### Search over biaxial strain in its plane for a given film height of Ga5InTe6 (single layer)

Which biaxial strain in its plane brings the film height of Ga5InTe6 (single layer) to 5.592 Å, within 0.010 Å? Calculations with r2SCAN, done in VASP, settle this. Only the settings -2.4, -1.2, 0, +1.2 and +2.4 % can be computed.

The first run, at +1.2 %, gives 5.487 Å. The value is too low. One run does not show the direction. A second run at +2.4 % gives 5.423 Å. The last two runs define a straight line. It meets the target near -0.8 %. The closest setting is -1.2 %, which gives 5.615 Å. The results at -1.2 % and +1.2 % bracket the target. So 0 % is next. Result: 5.550 Å. The search ends without a match. The target 5.592 Å lies between the results for -1.2 % and 0 %. These are neighbouring settings. Both results miss the tolerance. Setting -1.2 % comes closest, at 5.615 Å. Linear interpolation gives about -0.8 %.

Below is the full list of runs, in the order they were carried out.

| strain (%) | height (Å) |
|---|---|
| 1.2 | 5.487 |
| 2.4 | 5.423 |
| -1.2 | 5.615 |
| 0 | 5.550 |